Out of 13 crystals of space group P6/mmm, one with a maximum zone-centre phonon frequency without LO shift of 565.2 cm⁻¹ is sought, within 30.0 cm⁻¹. Each candidate is calculated in turn with PET-MAD-S 1.6 in UPET 0.3.1. Previous calculations provide the bulk modulus for all candidates:

| candidate | bulk modulus (GPa) |
|---|---|
| YPb2 | 56 |
| Nb4Al3 | 150 |
| TaB2 | 250 |
| MgTiB4 | 151 |
| WO3 | 170 |
| LuRu3Si2 | 198 |
| YB2 | 138 |
| LaIr3Pb2 | 144 |
| HfAl2 | 118 |
| Li2Ag | 33 |
| BaSb2 | 35 |
| Sc2Nb2Al3 | 104 |
| Li4CuAsF3 | 43 |

Among crystals of space group P6/mmm, a higher bulk modulus mostly goes with a higher maximum zone-centre phonon frequency without LO shift, according to earlier results. The search uses this as a guide.

The first calculation, for HfAl2, gives 391.0 cm⁻¹.

Too low. The search moves to a higher bulk modulus and takes WO3 (170 GPa). Its result is 954.6 cm⁻¹.

A straight line through the last two results puts the target at a bulk modulus of about 134 GPa. Of the remaining candidates, YB2 comes nearest, with 138 GPa, and gives 584.0 cm⁻¹.

This crystal is the one that was looked for, and the search ends after three runs.